This section seeks the biaxial strain in the (001) plane for which SiGe2SnO8 (C2/m) attains a density of 6.074 g/cm³, allowing a deviation of 0.006 g/cm³. The density is calculated with PBEsol using VASP. Runs were possible at -1, -0.5, 0, +0.5 and +1 % only, and the discussion below is confined to these settings.

At 0 %, the initial calculation yields a value of 6.029 g/cm³. At -1 %, the calculation gives 6.085 g/cm³. This setting was selected because the preceding value was too low and because stretching a crystal usually lowers its density. With the target bracketed by the runs at -1 % and 0 %, the next setting, -0.5 %, is taken from between them. It yields 6.056 g/cm³. The results for the adjacent settings -1 % and -0.5 % bracket the target of 6.074 g/cm³, and no setting lies between them. Since neither result is within the tolerance, the search concludes without success. The best available setting is -1 %, which gives 6.085 g/cm³, while linear interpolation places the target at about -0.81 %.